Calculations with PBEsol, done in VASP, are used to find the pressure at which the lattice parameter a of BaZrSeO2 (P4/mmm) comes to 4.251 Å, within a tolerance of 0.004 Å. For reference, the available settings are 0, 2.5, 5 and 10 GPa, and no others.

At 0 GPa, the first calculation yields 4.275 Å. The value so far is too high. Since pressure usually shortens the lattice parameters, the next run moves to 2.5 GPa, which gives 4.251 Å. The value is now close enough to 4.251 Å, and the search ends after two runs.